**Share of S replaced by Se as a route to a target band gap in KNaH2S2 (Pm)**

The share of S replaced by Se is varied until the band gap of KNaH2S2 (Pm) comes to 3.31 eV, within 0.06 eV. The runs use r2SCAN in the unnamed plane-wave code. A run can be set up at 0, 25, 50, 75 and 100 %, but not at any other setting.

At 0 %, the first value is 3.64 eV. An end setting was tried first, and the value it gave lies above the target. The remaining candidates are therefore all on one side. 50 % is next and yields 3.20 eV. The target is enclosed by the runs at 0 % and 50 %. The next run, at 25 %, lies between them and gives 3.48 eV. The search ends without a match. Between 25 % and 50 %, two adjacent settings, the result passes 3.31 eV, yet neither lands within the tolerance. 50 % comes closest, giving 3.20 eV. Interpolating linearly between them gives a setting of about 40 %.